Goal: find which of 15 crystals that contain oxygen comes to a volume per atom of 16.605 Å³, within 0.200 Å³. I ran SevenNet-l3i5 in SevenNet, one candidate after another.

I had the mean atomic mass for every candidate beforehand. Here it is:

| candidate | mean atomic mass (u) |
|---|---|
| NbSb2PO10 (Pm) | 38 |
| NdTaZnPbO6 (F-43m) | 69 |
| Zr4H7O (P-43m) | 32 |
| Ba3TaRu2O9 (P4/mmm) | 63 |
| NaLaTiSnO6 (P4mm) | 42 |
| Sr2CuO3 (Immm) | 48 |
| In2Pb3O6 (I4/mmm) | 86 |
| MgZn2CdO4 (Cm) | 41 |
| ScTi2BiO6 (R3) | 45 |
| SnSb2O6 (R3) | 51 |
| SiGeO4 (I4_1md) | 27 |
| GaBiTeO6 (P312) | 56 |
| MgCd3O4 (Cmmm) | 53 |
| Sc4Ti3O12 (R-3) | 27 |
| Mg2SnO4 (spinel) | 33 |

Among crystals that contain oxygen, a higher mean atomic mass has mostly gone with a larger volume per atom in earlier results, so I let that guide which candidate to try.

First candidate: NdTaZnPbO6, with 13.182 Å³.

That is too low, so next is a crystal with a higher mean atomic mass: In2Pb3O6, with 86 u. It gives 16.651 Å³.

That is close enough to 16.605 Å³, so the search ends with this crystal.